Search for a target density of states near the Fermi level among crystals that contain ruthenium

A crystal with a density of states near the Fermi level of 1.152 states/eV per atom within 0.030 states/eV per atom is sought among 12 crystals that contain ruthenium. The calculations, performed one candidate at a time, employ PW91 in VASP. The crystal structures were relaxed beforehand with PBEsol.

The mean atomic mass of each candidate, already known, is listed below.

| candidate | structure | mean atomic mass (u) |
|---|---|---|
| Ru2Pb2O5 | P4/mmm | 77 |
| RuO2 | I4_1/amd | 44 |
| Mg3RuC4 | Immm | 28 |
| TiCuRu2 | P4/mmm | 78 |
| BaSrRu2O6 | Amm2 | 52 |
| NiCuRu2 | Pmmm | 81 |
| BaSrRu2O6 | Imm2 | 52 |
| AlCuRu2 | Pmn2_1 | 73 |
| Ba2RuPbO6 | P4/mmm | 68 |
| CuAgRu | P3m1 | 91 |
| Al6CoNiRu | Imm2 | 42 |
| Sr2RuO4 | I4/mmm | 49 |

Earlier results for crystals that contain ruthenium show that those with a higher mean atomic mass mostly also have a higher density of states near the Fermi level. This tendency guides the choice of candidates.

The initial candidate, Sr2RuO4, returns a density of states near the Fermi level of 0.477 states/eV per atom.

The value lies below the target. The next candidate, NiCuRu2, has a higher mean atomic mass of 81 u and gives 1.158 states/eV per atom.

With this result, the desired crystal has been found after two runs in total.